Goal of this workflow: among 10 crystals that contain germanium, find one whose band gap is within 0.100 eV of 1.834 eV. The candidates are calculated one at a time in Quantum ESPRESSO 7.5 at the LDA level. The structures used here were relaxed beforehand with PBEsol. The table below lists the mean atomic mass of each candidate, which is already known.

| candidate | structure | mean atomic mass (u) |
|---|---|---|
| CaGe2 | Cmmm | 61.78 |
| Ga2In2GeTe5 | R3m | 107.97 |
| Al2GeSnO6 | R3 | 34.13 |
| GeO2 | Pbcn | 34.88 |
| HfSi4GeN8 | Pm | 33.97 |
| Si3GeO8 | C2 | 23.74 |
| Zr3Si2GeN8 | Pm | 36.75 |
| CoPtSiGe | P2_1 | 88.68 |
| Nb3Ge | Cu3Au type | 87.84 |
| TiCoGe | P31m | 59.81 |

In earlier results for crystals that contain germanium, the band gap was mostly smaller where the mean atomic mass was higher. We use that to pick the next candidate. First up is CoPtSiGe. The calculation gives a band gap of 0.000 eV. Below target. Going to a lower mean atomic mass, we calculate TiCoGe (59.81 u) and get 0.000 eV. The result is below the target. Next is Si3GeO8, whose mean atomic mass is lower at 23.74 u, and it comes out at 4.660 eV. From the last two results, a linear estimate gives a mean atomic mass of about 45.61 u. Zr3Si2GeN8, at 36.75 u, is the closest remaining candidate, and the calculation gives 1.648 eV. Drawing a straight line through the two latest results, we expect the target near a mean atomic mass of 35.95 u. The closest remaining candidate is GeO2 (34.88 u), which gives 1.888 eV. Since the value is within the tolerance, this is the crystal the search was meant to find.